Finding the strain along [010] under uniaxial stress that gives Sc5InN6 (P2/m) a chosen uniaxial stress

We seek the strain along [010] under uniaxial stress at which Sc5InN6 (P2/m) has a uniaxial stress of −7.407 GPa, within 0.700 GPa. The calculations use PBE in the unnamed code. We can run the calculation at -2, -1, +1 and +2 %, and at no other setting.

At +1 %, the first run yields 3.437 GPa.

The value so far is too high. We know that more stretching needs more tensile stress. The next setting is therefore −2 %. It gives −7.520 GPa.

The target of −7.407 GPa is met within the tolerance. The search stops here.

Interpolated between runs, the exact target of −7.407 GPa lies near −1.97 %.